## Searching sheets that contain cadmium for one with the wanted electron affinity

My goal was to find, among 8 sheets that contain cadmium, one whose electron affinity comes to 4.270 eV within 0.040 eV. I ran PBE+D3(BJ) calculations in GPAW for one candidate at a time.

Here is the mean nearest-neighbour distance for each candidate, taken from earlier calculations:

```
candidate                            form  mean nearest-neighbour distance (Å)
CaCdCl4                          2 layers                                 2.67
ZnCdCl4                          3 layers                                 2.51
TiCdCl6                          2 layers                                 2.39
Cd2I3Cl                          3 layers                                 2.87
Cd2AsI                       single layer                                 2.68
CdGeI4                           3 layers                                 3.00
CdI2       turned 180°, I over a deeper I                                 3.00
CdMoTeO6                     single layer                                 1.87
```

Earlier results for sheets that contain cadmium show that those with a larger mean nearest-neighbour distance mostly have a smaller electron affinity, so I used that to guide my choice.

For TiCdCl6, my first calculation, I got 5.787 eV. That was too high. I tried CdGeI4 next, with a mean nearest-neighbour distance of 3.00 Å, which is larger, and found 3.940 eV. A linear estimate from the two latest results gives a mean nearest-neighbour distance near 2.89 Å. I picked Cd2I3Cl, whose mean nearest-neighbour distance of 2.87 Å is closest, and found 4.273 eV. So this is the crystal I was looking for, and I stopped after three runs.